**Searching crystals of space group I-42d that contain phosphorus for a given elastic constant C44**

A crystal is sought among 11 crystals of space group I-42d that contain phosphorus whose elastic constant C44 lies within 2.00 GPa of 46.83 GPa. The candidates are calculated in turn with PET-OMAD-S, run in UPET.

Earlier calculations give the following values of formation energy for the candidates.

| candidate | formation energy (eV/atom) |
|---|---|
| Al2AsP | −0.4988 |
| GePbP2 | 0.1239 |
| Ga2AsP | −0.3560 |
| MgGeP2 | −0.2924 |
| CdGeP2 | −0.0969 |
| Si2BP | −0.1919 |
| SiSnP2 | 0.0261 |
| In2AsP | −0.1997 |
| ZnGeP2 | −0.2094 |
| CuSnP2 | −0.0099 |
| ZnSiP2 | −0.3201 |

For crystals of space group I-42d that contain phosphorus, earlier results suggest that a higher formation energy usually comes with a lower elastic constant C44, so the choice follows that trend.

We start with Si2BP, which gives 102.82 GPa. This is too high, so a crystal with a higher formation energy is taken next: GePbP2, with 0.1239 eV/atom. It gives 12.05 GPa. The last two points, taken on a straight line, give about 0.0029 eV/atom as the formation energy for the target. The nearest remaining crystal is CuSnP2, at −0.0099 eV/atom, and it yields 22.25 GPa. The result is below the target. The next candidate should have a lower formation energy, and CdGeP2 (formation energy −0.0969 eV/atom) gives 42.97 GPa. After four runs, the search stops. The guiding rule, applied to the results so far, calls for a formation energy between −0.1919 eV/atom and −0.0969 eV/atom, and no candidate that remains untried has a formation energy in that interval. The nearest value was found for CdGeP2: 42.97 GPa.